Which of these 12 crystals of two elements has a volume per atom of 11.44 Å³, within 0.60 Å³? We find out by calculating volume per atom for one candidate after another with revPBE+D3 in VASP 6.6.1. The table below gives the mean atomic mass for all candidates, known in advance.

```
candidate     structure  mean atomic mass (u)
ZnS            wurtzite                  48.7
TiO2               C2/m                  26.6
Au2Pb       cubic Laves                 200.4
CdO           rock salt                  64.2
Co2As             P-6m2                  64.3
BN                  R3m                  12.4
InAs           wurtzite                  94.9
GaAs        zinc blende                  72.3
ScF3          ReO3 type                  25.5
In2Au      antifluorite                 142.2
Al2O3               R-3                  20.4
NiP         zinc blende                  44.8
```

For crystals of two elements, a higher mean atomic mass has mostly gone with a larger volume per atom in earlier results, so that's a useful guide here. The first candidate is ZnS, which gives 19.27 Å³. Since the result is above the target, we pick BN with its lower mean atomic mass of 12.4 u. That gives 8.71 Å³. A linear estimate from the last two runs points to a mean atomic mass of around 21.8 u. So next is Al2O3, at 20.4 u, and the result is 9.03 Å³. Since the result is below the target, we pick NiP with its higher mean atomic mass of 44.8 u. That gives 14.17 Å³. The linear estimate from the last two results says mean atomic mass should be about 31.8 u. We take TiO2, with 26.6 u, the closest left, and get 11.05 Å³. So the search stops here: this crystal is the one, found after five runs.